**Screening point defects in crystals that contain carbon for a chosen substitution energy**

The task is to find which of 11 point defects in crystals that contain carbon has a substitution energy of -1.413 eV, within 0.200 eV. The substitution energy is calculated for one candidate at a time, with r2SCAN+D3(BJ)-ATM in the unnamed plane-wave code.

For each candidate, the change in volume per atom is already known from previous calculations. The table collects these values.

\begin{tabular}{lrrr}
\hline
candidate & crystal structure & defect & change in volume (\%) \\
\hline
NbWSi2C4 & P3m1 & N-doped, cell of 32 atoms & -0.61 \\
Hf4CN2 & I-4m2 & Sn-doped, cell of 35 atoms & 0.97 \\
Sc4C3 & I-43d & Sb-doped, cell of 28 atoms & 8.59 \\
Nb2CN & P-6m2 & B-doped, cell of 48 atoms & 0.48 \\
CuBC4N4 & P-43m & Ag-doped, cell of 40 atoms & 4.57 \\
V2AlC & P6\_3/mmc & N-doped, cell of 32 atoms & -0.34 \\
NbSiC2 & P6\_3mc & N-doped, cell of 32 atoms & -0.58 \\
Ga2Mo2C & P6\_3/mmc & Sn-doped, cell of 40 atoms & 1.16 \\
HfTaC2 & R-3m & B-doped, cell of 28 atoms & 0.65 \\
CN & Pnnm & Ga-doped, cell of 64 atoms & 3.40 \\
SiC & P6\_3mc & Ga-doped, cell of 32 atoms & 1.21 \\
\hline
\end{tabular}

For point defects in crystals that contain carbon, earlier results link change in volume per atom and substitution energy. A higher value of one mostly comes with a higher value of the other. The choice of candidates follows this.

The search starts with B-doped HfTaC2. The result is 0.588 eV.

This is above the target. The next crystal is N-doped NbWSi2C4, whose change in volume per atom of -0.61 % is smaller. It gives -1.647 eV.

A straight line through the last two results puts the target at a change in volume per atom of about -0.48 %. Among the remaining candidates, N-doped NbSiC2 comes nearest, at -0.58 %. It gives -1.931 eV.

Contrary to the rule of thumb, N-doped NbSiC2 moved the result away from the target. Other factors besides the change in volume per atom play a part. The search goes on from here. Since the value is too low, the next candidate has a larger change in volume per atom: B-doped Nb2CN, with 0.48 %. Result: 1.470 eV.

By a straight line through the last two points, the target lies near a change in volume per atom of -0.42 %. Of the candidates left, N-doped V2AlC is closest, with -0.34 %. It yields -1.295 eV.

This is within the tolerance. This crystal is the one sought.